Problem: which of 13 crystals that contain magnesium has a band gap of 1.7 eV, within 0.2 eV? The band gap is calculated with PBE in VASP, one candidate at a time.

The mean atomic mass is already known for each candidate and is listed below.

| candidate | mean atomic mass (u) |
|---|---|
| Mg2TiB6 (C2/m) | 17.9 |
| MgHfZnSiO6 (R3) | 39.2 |
| MgHg4S5 (R3m) | 98.7 |
| MgIn (Amm2) | 69.6 |
| MgSiP2 (Pna2_1) | 28.6 |
| MgAl3InCdS8 (R3m) | 42.1 |
| Sr2CaMgC4O12 (Pm) | 24.0 |
| Mg4CuBi2Sb3 (Pm) | 94.4 |
| Li2MgSb (P4/mmm) | 40.0 |
| CaMg3O4 (Pm-3m) | 22.1 |
| MgZn (Pmmn) | 44.8 |
| MgF2 (P4_2/mnm) | 20.8 |
| Mg4ZnCdO6 (Cm) | 30.9 |

Earlier results for crystals that contain magnesium show that those with a higher mean atomic mass mostly have a smaller band gap. This guides the choice of the next candidate. First candidate: MgHfZnSiO6, with 3.9 eV. To lower the result, MgZn is taken next, with a higher mean atomic mass of 44.8 u. It gives 0.0 eV. A straight line through the last two results puts the target at a mean atomic mass of about 42.4 u. Of the remaining candidates, MgAl3InCdS8 comes nearest (42.1 u). It gives 1.9 eV. This is the crystal that was looked for. The search took three runs.